This section records a search among 15 crystals that contain oxygen for one with a minimum direct gap of 0.640 eV, with a tolerance of 0.100 eV. Candidates are calculated one after another with PBE+D2 using Quantum ESPRESSO. The geometries were taken from an earlier relaxation with PBE. Each candidate is listed below together with its mean atomic mass, which is already known.

```
candidate,structure,mean atomic mass (u)
Sr2ZrTiO6,P4/mmm,41
TiSiO4,P2,23
GeO2,rutile,35
CaSnB2O6,R-3,28
Sc3GaO6,R3,30
In2Ge2O7,C2/m,44
Si2N2O,Cmc2_1,20
ZrTiO4,P-4m2,34
KLiNb2O6,R3,33
SnO2,Pa-3,50
Mg4ZnO5,I4/mmm,24
ScGaO3,R-3,33
ZrSiO4,P2/c,31
TiO2,P6_222,27
AlGaCu2O4,P2/m,36
```

For crystals that contain oxygen, previous results indicate that the mean atomic mass and the minimum direct gap tend to move in opposite directions, a higher mean atomic mass mostly accompanying a smaller minimum direct gap. The next candidate is chosen with this in mind.

The first calculation, for ZrTiO4, yields 2.418 eV. Since the result exceeds the target, In2Ge2O7 is chosen next for its higher mean atomic mass of 44 u. Its value is 1.777 eV. The result is above the target, which points to a crystal with a higher mean atomic mass. SnO2, whose mean atomic mass is 50 u, gives 0.628 eV. The search ends with SnO2, whose value of 0.628 eV meets the target of 0.640 eV.